We want the density of WSe2 (P6_3/mmc) to be 9.00 g/cm³, give or take 0.02 g/cm³. The setting we change is the biaxial strain in the (0001) plane. Each run is an r2SCAN+D3(BJ) calculation in VASP. Keep the available settings in mind. They are 0, +0.75, +1.5 and +2.25 %, and nothing in between.

First run: at 0 %, we get 9.21 g/cm³.

The last value was too high. Since stretching a crystal usually lowers its density, the right move is toward +0.75 %. The result there is 9.10 g/cm³.

A straight line through the last two runs reaches the target at about +1.43 %. The nearest available setting is +1.5 %. It gives 9.00 g/cm³.

Good, that is within the tolerance. No more runs are needed.